The volume per atom of crystals that contain lutetium: locating a target value

We have 11 crystals that contain lutetium. We look for one with a volume per atom of 21.8 Å³, within 0.5 Å³. Each candidate is calculated separately with PET-OMat-S, using UPET.

The mean atomic mass of each candidate is already known. It is listed below.

```
candidate                   mean atomic mass (u)
LuCrO3 (Pnma)                                 55
LuNbC2 (R-3m)                                 73
LuScMn4O8 (C2/m)                              41
Lu2Ni3Si5 (Ibam)                              67
LuFeTe3 (cubic perovskite)                   123
Lu3CoPt2Bi3 (Imm2)                           178
LuPtSb (half-Heusler)                        164
LuPdSb (half-Heusler)                        134
LuWO4 (Cmmm)                                  70
NaLuS2 (R-3m)                                 66
Lu3Sc5S (P-62m)                               87
```

Earlier results for crystals that contain lutetium show that those with a higher mean atomic mass mostly have a larger volume per atom. We use this to choose the next candidate.

1. For LuScMn4O8, the first candidate, we get 12.6 Å³.
2. We are too low. A crystal with a higher mean atomic mass should help. LuFeTe3 has 123 u and gives 27.3 Å³.
3. Fit a straight line to the last two results. The target then lies at a mean atomic mass of roughly 92 u. So we take Lu3Sc5S, whose mean atomic mass is 87 u. It gives 24.1 Å³.
4. Draw a straight line through the last two points. It meets the target near a mean atomic mass of 61 u. The closest remaining candidate is NaLuS2 (66 u). The result is 22.0 Å³.

This matches the target of 21.8 Å³, so this crystal is the answer.